The aim was to find the uniaxial strain along z for which the energy above the undeformed crystal of KZnF3 (cubic perovskite) equals 5.2 meV/atom to within 0.2 meV/atom. To this end, PBE calculations were run with the unnamed code. Runs are available at -3, -2.4, -1.8, -1.2 and -0.6 % only.

A first calculation was made at -0.6 %, yielding 0.2 meV/atom. A value that is too low has been obtained up to this point. Since the energy rises as the crystal is deformed further, the setting -1.8 % is selected next, and the result is 1.8 meV/atom. Although the change was in the right direction, it was insufficient. A run at -2.4 %, further on, yielded 3.2 meV/atom. The previous change proved too small. Proceeding in the same direction, a run at -3 % was carried out and yielded 5.1 meV/atom. The target of 5.2 meV/atom is thus met within the tolerance, and the search is ended after four runs.